### HfTiO4 (Cm): reaching a set mean nearest-neighbour distance by adjusting strain along [010] under uniaxial stress

For HfTiO4 (Cm), I want to know at which strain along [010] under uniaxial stress the mean nearest-neighbour distance equals 1.919 Å to within 0.001 Å. I run the unnamed code with PBE at a series of settings to find out. I have set up calculations at -2, -1, 0, +1 and +2 % only. Settings between these values are not possible.

My first calculation was at 0 %. The result is 1.916 Å. The value so far was too low. Since stretching a crystal usually moves its atoms apart, I moved to +1 %, on the side this points to, and obtained 1.917 Å. A straight line through the last two runs reaches the target at about +3.0 %. The nearest available setting is +2 %, which gives 1.919 Å. That is close enough to the target of 1.919 Å, and the search ends here.